This search covers 11 crystals that contain copper. The target is a transverse speed of sound of 1.99 km/s, within 0.04 km/s, calculated with EAM in LAMMPS for one candidate at a time. For each candidate, previous calculations provide the mean nearest-neighbour distance, as shown below.

| candidate | mean nearest-neighbour distance (Å) |
|---|---|
| CoNi2Cu (P2/m) | 2.50 |
| Ni2CuAu5 (P2/m) | 2.70 |
| NiCuPt (P3m1) | 2.53 |
| Fe2Ni4CuPt (P2/m) | 2.51 |
| AlCu2Ag2 (Immm) | 2.67 |
| Co2NiCu2 (Immm) | 2.50 |
| TiCu6W (Pmm2) | 2.57 |
| Cu3AgPt2 (Pm) | 2.62 |
| Al3Cu3Ag (R3m) | 2.66 |
| Co2Ni2Cu3Pd (Pmm2) | 2.52 |
| NiCu2Ag (R3m) | 2.57 |

Earlier results for crystals that contain copper show that those with a larger mean nearest-neighbour distance mostly have a lower transverse speed of sound. This guides the choice of candidates.

The search begins with Co2NiCu2. Its transverse speed of sound is calculated as 2.75 km/s. As the value is above the target, Al3Cu3Ag is tried next, having a larger mean nearest-neighbour distance (2.66 Å). It yields 2.24 km/s. The value lies above the target. The next candidate has a larger mean nearest-neighbour distance: Ni2CuAu5, at 2.70 Å, which gives 1.49 km/s. By a linear estimate from the last two results, the target corresponds to a mean nearest-neighbour distance of about 2.67 Å. The nearest remaining candidate is AlCu2Ag2, at 2.67 Å. It gives 1.98 km/s. With the target at 1.99 km/s, this result is close enough, and the search concludes with this crystal.